A crystal with a minimum direct gap of 5.1 eV within 0.2 eV is sought among 13 crystals of three elements. The calculations, performed one candidate at a time, employ PW91+SOC in GPAW 26.7.0. The crystal structures entering these calculations had been optimized with PBEsol.

The mean atomic mass of each candidate, already known, is listed below.

| candidate | structure | mean atomic mass (u) |
|---|---|---|
| InBN2 | P-4m2 | 38.4 |
| NaPF6 | Fm-3m | 21.0 |
| GaInN2 | P-4m2 | 53.1 |
| MgSiN2 | P3m1 | 20.1 |
| Al2AsP | P-4m2 | 40.0 |
| ScInN2 | P-4m2 | 46.9 |
| Si3Ge5Sn2 | C2 | 68.5 |
| GaAlAs2 | P-4m2 | 61.6 |
| B3SbP2 | I-4m2 | 36.0 |
| Ga2AsP | P-4m2 | 61.3 |
| NaSbF6 | Fm-3m | 32.3 |
| Al3SbP2 | I-4m2 | 44.1 |
| Ga3SbP2 | I-4m2 | 65.5 |

For crystals of three elements, prior data suggest that the mean atomic mass and the minimum direct gap move in opposite directions: a higher mean atomic mass mostly coincides with a smaller minimum direct gap. This relation is used to guide the search.

The initial candidate, Si3Ge5Sn2, returns a minimum direct gap of 0.6 eV. This result is too low, so a crystal with a lower mean atomic mass is chosen next: NaSbF6, with a mean atomic mass of 32.3 u. It gives 5.1 eV. This crystal is therefore the one sought, and the search ends after two runs.